## Choice of pressure for a target density of AlGaIn2S6 (P-6m2)

The density of AlGaIn2S6 (P-6m2) should reach 4.36 g/cm³, within 0.01 g/cm³. The pressure needed for this is found by PBEsol calculations in VASP 6.6.1. The available settings are limited to 0, 1, 2 and 4 GPa.

Starting at 0 GPa, the result is 4.17 g/cm³. The value so far is too low. Since pressure raises the density, the next setting is 2 GPa, which gives 4.27 g/cm³. A straight line through the last two runs reaches the target at about 3.8 GPa. The nearest available setting, 4 GPa, gives 4.36 g/cm³. The target of 4.36 g/cm³ is reached at 4 GPa, with 4.36 g/cm³, after three runs.